### Matching a target transverse speed of sound in CuSbS2 (Pnma) by varying the share of Cu replaced by Ag

This search looks for the share of Cu replaced by Ag that brings the transverse speed of sound of CuSbS2 (Pnma) to 2.053 km/s, with a tolerance of 0.030 km/s, using PET-MAD-S 1.6 calculations run in UPET. The available settings for this search are 25, 50, 75 and 100 %, so the answer has to be taken from these alone.

Starting at 50 %, we obtain 1.910 km/s. The value is below the target. Since one run alone does not indicate the direction, we try 100 %, which gives 1.445 km/s.

Drawing a straight line through the two most recent points gives roughly 35 % for the target. The closest setting we can use is 25 %, and it yields 2.067 km/s. This is within the tolerance, and the search ends with three runs in total.